## A search over crystals that contain silicon for a target band gap

Take 9 crystals that contain silicon. We look for a band gap of 2.1 eV, with a tolerance of 0.2 eV. We calculate one crystal after another with LDA in Quantum ESPRESSO. The geometries were fixed in advance. They had been relaxed with PBE.

The mean atomic mass is available for all candidates. Here are the values:

| candidate | mean atomic mass (u) |
|---|---|
| Zn3SiO5 (P4/nmm) | 34 |
| ZrSi2N4 (Pm) | 29 |
| CoIrSiGe (P2_1) | 88 |
| SiO2 (P3_221) | 20 |
| Ba2Si3C (R32) | 62 |
| Si5Sn (P31m) | 43 |
| Si3GeC (R3m) | 34 |
| Zr2CrSi6 (C222) | 45 |
| Y2SiGeO7 (Cm) | 36 |

We can lean on earlier results for crystals that contain silicon. In those, the band gap is mostly smaller where the mean atomic mass is higher. So we pick candidates with that in mind.

1. We start with Zn3SiO5. The result is 1.7 eV.
2. We fell short. So we pick ZrSi2N4, which has a lower mean atomic mass of 29 u. The result is 2.0 eV.

That result falls inside the tolerance. The search ends here with this crystal, after two runs.